Using PBEsol in VASP 6.6.1, I calculate the degree of spin polarisation near the Fermi level of one candidate at a time, looking among 14 crystals of space group I-42m for a value of 65.6 % within 2.0 %. For each candidate, the mean nearest-neighbour distance is already known from earlier calculations:

```
candidate,mean nearest-neighbour distance (Å)
CoCu2GeS4,2.228
SrEuTi2O6,2.073
Tl2NiSnTe4,2.743
ZrTl2NiTe4,2.749
ZrTi2PbO6,2.073
MnCu2PbS4,2.297
FeAg2GeTe4,2.713
CoCu2GeSe4,2.346
Cu3BiO4,2.033
FeCu2GeS4,2.259
LaYFe2O6,2.017
CoCu2GeTe4,2.492
LaTi2FeO6,2.034
Mn2GaAgTe4,2.665
```

Among crystals of space group I-42m, a larger mean nearest-neighbour distance has mostly gone with a lower degree of spin polarisation near the Fermi level in earlier results. This guides which candidate I try next.

My first run is for CoCu2GeTe4. The degree of spin polarisation near the Fermi level is 25.7 %. That is too low, so I turn to a crystal with a smaller mean nearest-neighbour distance: Cu3BiO4, at 2.033 Å. It gives 32.6 %. The result is below the target. Next is LaYFe2O6, whose mean nearest-neighbour distance is smaller at 2.017 Å. It gives 66.3 %. That puts it within the tolerance of the target, so this is the crystal sought, found after three runs.